Crystals that contain lithium screened for a given maximum zone-centre phonon frequency without LO shift

The question was which of 10 crystals that contain lithium would give a maximum zone-centre phonon frequency without LO shift of 400.75 cm⁻¹, with a tolerance of 10.00 cm⁻¹. Candidates were calculated one after the other with PET-OMAD-S in UPET. The mean nearest-neighbour distance of each candidate was already known from earlier calculations and is listed below.

| candidate | structure | mean nearest-neighbour distance (Å) |
|---|---|---|
| CaLiY6 | P-6m2 | 3.48 |
| LiCu4As2P | P4/mmm | 2.36 |
| Li4AgCl5 | R-3m | 2.56 |
| Li2HCl | P4/mbm | 2.19 |
| Li3BiSe4 | Cmmm | 2.73 |
| LiPdRhBi | F-43m | 2.75 |
| LiBiTe2 | R-3m | 3.02 |
| LiAu2As2 | I4/mmm | 2.69 |
| Li4AlAgSn2 | C2/m | 2.75 |
| NaLiSe | P4/nmm | 2.69 |

We used a trend seen in earlier results for crystals that contain lithium: a larger mean nearest-neighbour distance mostly went with a lower maximum zone-centre phonon frequency without LO shift. CaLiY6 was taken first, and its maximum zone-centre phonon frequency without LO shift came out at 263.64 cm⁻¹. Since the value was too low, the next candidate had a smaller mean nearest-neighbour distance. This was LiPdRhBi, with a mean nearest-neighbour distance of 2.75 Å, and it gave 338.19 cm⁻¹. The value fell short of the target, so the search turned to a crystal with a smaller mean nearest-neighbour distance, LiAu2As2 at 2.69 Å. The result was 267.45 cm⁻¹. With LiAu2As2, the result moved away from the target although the rule of thumb suggested otherwise, so the mean nearest-neighbour distance was not the only factor at work. The search continued. With the result too low, we chose LiCu4As2P, whose mean nearest-neighbour distance of 2.36 Å was smaller. Its calculation gave 545.74 cm⁻¹. A linear estimate from the last two results placed the target near a mean nearest-neighbour distance of 2.53 Å. The closest remaining candidate was Li4AgCl5 (2.56 Å), which gave 395.32 cm⁻¹. With this result close enough to 400.75 cm⁻¹, the search among the crystals was complete.